For HfTiO4 (P-4m2), at which pressure does the density come to 7.882 g/cm³ within 0.020 g/cm³? This is settled by PET-MAD-S 1.6 calculations in UPET 0.3.1. Worth bearing in mind that runs are limited to 0, 3, 6, 9 and 12 GPa.

A first calculation at 0 GPa comes out at 7.633 g/cm³. Current result too low. Physically, pressure raises the density. That points towards 6 GPa, which returns 7.884 g/cm³.

That is within the tolerance of the target, so the search stops here after two runs. If one interpolates between the runs, the setting for exactly 7.882 g/cm³ comes out near 5.95 GPa.